Which of 15 crystals that contain ruthenium has a density of states near the Fermi level of 0.41 states/eV per atom, within 0.04 states/eV per atom? The density of states near the Fermi level is calculated for one candidate at a time with PBE in FLEUR. The crystal structures were relaxed with LDA before these calculations.

Known values of mean atomic mass for all candidates:

\begin{tabular}{lrr}
\hline
candidate & structure & mean atomic mass (u) \\
\hline
NbRuO4 & Cmmm & 43.0 \\
Ru2SbS & Pmm2 & 89.0 \\
CoRhRu2 & P2/m & 91.0 \\
Al2Ru & antifluorite & 51.7 \\
AlRu & P2\_13 & 64.0 \\
Ni2Pt3Ru5 & P2/m & 120.8 \\
Al4CuRu & Cmmm & 45.4 \\
Ir2Ru & Amm2 & 161.8 \\
RuSi2 & fluorite & 52.4 \\
CoNiRuSi6 & Imm2 & 43.0 \\
Ru2PS & Pmm2 & 66.3 \\
Co2Ru & Amm2 & 73.0 \\
Co5Ru3 & Pmm2 & 74.7 \\
Co2RuSi6 & P-3m1 & 43.0 \\
Sr2TiRuO6 & P4/mmm & 42.0 \\
\hline
\end{tabular}

Since earlier results for crystals that contain ruthenium show a higher density of states near the Fermi level mostly where the mean atomic mass is higher, the candidates are chosen with this in mind. A first calculation, for Ir2Ru, yields a density of states near the Fermi level of 0.99 states/eV per atom. For Ni2Pt3Ru5, chosen for its lower mean atomic mass of 120.8 u after a result that was too high, the calculation gives 1.35 states/eV per atom. With Ni2Pt3Ru5, the result moved away from the target, so factors other than the mean atomic mass play a part. The search goes on. The next candidate, Sr2TiRuO6, has a lower mean atomic mass (42.0 u), as the last result was too high. It gives 0.34 states/eV per atom. From a linear estimate through the last two results, the target lies near a mean atomic mass of 47.5 u. The closest remaining candidate is Al4CuRu, at 45.4 u, which gives 0.31 states/eV per atom. For Al4CuRu, the value moved the wrong way despite the mean atomic mass, which shows that the mean atomic mass does not decide everything. The search continues from here. For RuSi2, chosen for its higher mean atomic mass of 52.4 u after a result that was too low, the calculation gives 0.73 states/eV per atom. Since the result is too high, the next candidate has a lower mean atomic mass. Al2Ru, with 51.7 u, gives 0.40 states/eV per atom. Since the result falls within the tolerance of the target, this crystal is the answer and the search ends.